### Pressure needed for a chosen lattice parameter c in Si2GeSn (P3m1)

We look for the pressure at which Si2GeSn (P3m1) has a lattice parameter c of 6.680 Å. A deviation of up to 0.006 Å is accepted. Each run is a PBE calculation with VASP. Runs are only possible at 0, 1, 2 and 4 GPa.

At 0 GPa, the first calculation gives 6.790 Å. The last result is too high. The relevant physics is that pressure usually shortens the lattice parameters. 1 GPa lies on the side this suggests. Its result is 6.757 Å. From a linear estimate, the target lies at about 3.3 GPa. We pick 4 GPa, the nearest available setting, and get 6.677 Å. That is close enough to 6.680 Å. We stop after three runs.